To find the share of Si replaced by Ge that brings the band gap of Si2N2O (Cmc2_1) to 3.1 eV (within 0.1 eV), a series of PBE calculations was run in VASP. Runs are available only at 0, 25, 50, 75 and 100 %.

Starting at 0 % yields 4.9 eV. The first run used the setting at one end of the range, and its value came out too high. Only settings on one side remain, so 25 % is next. It gives 4.1 eV. On a linear estimate the target lies at about 56 %. Running at the nearest available setting, 50 %, yields 3.6 eV. A straight line through the last two runs reaches the target at about 75 %. The nearest available setting is 75 %, which gives 3.1 eV. That is within tolerance of the target, so the search stops here.